Among 9 point defects in crystals that contain sulfur, the search looks for a change in volume per atom of −1.5 %, allowing 0.1 %. Each candidate is calculated separately with MACE-MPA-0+D3(BJ) in MACE.

Earlier calculations give the distance to the site's neighbours of each candidate:

```
candidate	crystal structure	defect	mean distance to neighbours (Å)
MgZn3Se2S2	P3m1	Cu-doped, cell of 32 atoms	2.397
In3SbSe4S2	Cm	25% As	2.703
In2SeS	P-6m2	Ge-doped, cell of 32 atoms	2.548
Zn2CdHgSe2S2	Pm	Bi-doped, cell of 32 atoms	2.761
InS	R3m	Bi-doped, cell of 28 atoms	2.843
W3MoSe7S	P3m1	Br-doped, cell of 48 atoms	2.635
ZrTiS4	P-3m1	P-doped, cell of 24 atoms	2.583
Zr2Hf3SeS9	Cm	As-doped, cell of 30 atoms	2.661
Cd4Hg2SeS5	P3m1	Al-doped, cell of 36 atoms	2.371
```

The search is guided by earlier results for point defects in crystals that contain sulfur, in which a larger distance to the site's neighbours mostly came with a larger change in volume per atom.

1. The first candidate is Bi-doped Zn2CdHgSe2S2. Its change in volume per atom comes out as 0.5 %.
2. The value is too high. The candidate Ge-doped In2SeS has a smaller distance to the site's neighbours, 2.548 Å, and its result is −1.5 %.

The crystal meets the criterion, so no further candidate is needed. Total: two runs.